To find a band gap of 1.501 eV within 0.200 eV among 9 crystals of four elements, the candidates are calculated one by one with RPBE+D3 in GPAW. Before these calculations, all structures were relaxed with PBE.

The following table gives the known mean atomic mass of every candidate.

| candidate | structure | mean atomic mass (u) |
|---|---|---|
| GaInAsN | P3m1 | 68.4 |
| Al3InAs2P2 | Pmm2 | 50.9 |
| Al2GaAs2P | Imm2 | 50.8 |
| Li2PbPN | P4/mmm | 53.2 |
| RbKBi2O4 | C2 | 75.8 |
| SiGe2SnO8 | P1 | 35.0 |
| LaLuAl2O6 | I-42m | 46.4 |
| Na3LiC2O6 | Cm | 16.3 |
| CdHgTeSe | R3m | 129.9 |

Within crystals of four elements, earlier results link a higher mean atomic mass to a smaller value of band gap in most cases. The candidates are chosen accordingly.

The first candidate is Al3InAs2P2, with a band gap of 1.278 eV. Because the result is too low, LaLuAl2O6 is calculated next. Its mean atomic mass of 46.4 u is lower, and it yields 3.954 eV. The result lies above the target. The search therefore moves to Al2GaAs2P, whose mean atomic mass is higher at 50.8 u, and obtains 1.582 eV. The result for Al2GaAs2P, 1.582 eV, lies within the tolerance, which ends the search after three runs.